From a set of 12 lithium vacancies, a crystal with a defect formation energy of 0.96 eV, within 0.07 eV, is to be found. For this, PET-OMAD-S calculations in UPET 0.3.1 are carried out on one candidate after another. Values of the maximum shift of a host atom from earlier calculations are available for all candidates and are collected below.

| candidate | crystal structure | defect | max. shift of a host atom (Å) |
|---|---|---|---|
| LiPd7 | Fm-3m | Li vacancy, cell of 31 atoms | 0.02 |
| LiAsSe2 | C2/m | Li vacancy, cell of 31 atoms | 0.07 |
| LiAu2 | CdI2 type | Li vacancy, +1.2% biaxial strain in the (0001) plane, cell of 26 atoms | 0.10 |
| Li2In2Ag | R3m | Li vacancy (8-fold site), cell of 34 atoms | 0.53 |
| LiPdPt6 | P4/mmm | Li vacancy, cell of 31 atoms | 0.03 |
| Li3GaIn | R3m | Li vacancy (next to 3 Ga, 4 In and 7 Li), cell of 34 atoms | 0.63 |
| Li15Si4 | I-43d | Li vacancy (12-fold site), cell of 37 atoms | 0.16 |
| Li4Cd2SnPb | R-3m | Li vacancy (14-fold site), cell of 31 atoms | 0.22 |
| LiPb | CsCl type | Li vacancy, cell of 31 atoms | 0.09 |
| Li2ZnSi3 | P3m1 | Li vacancy (10-fold site), cell of 23 atoms | 0.11 |
| Li2InAg | F-43m | Li vacancy (next to 4 In and 4 Li), cell of 31 atoms | 0.14 |
| Li2MgSi | P-43m | Li vacancy (site 2 of 3), cell of 31 atoms | 0.77 |

Among lithium vacancies, earlier results indicate that a larger maximum shift of a host atom mostly goes with a lower defect formation energy. The search uses this as a guide. Beginning with the Li vacancy in LiPd7, the calculation yields a defect formation energy of 1.20 eV. As the value is too high, a candidate with a larger maximum shift of a host atom is selected, namely the Li vacancy in Li2ZnSi3, with 0.11 Å. Its result is 0.94 eV. This satisfies the tolerance, so the crystal is the one sought. The search required two runs in total.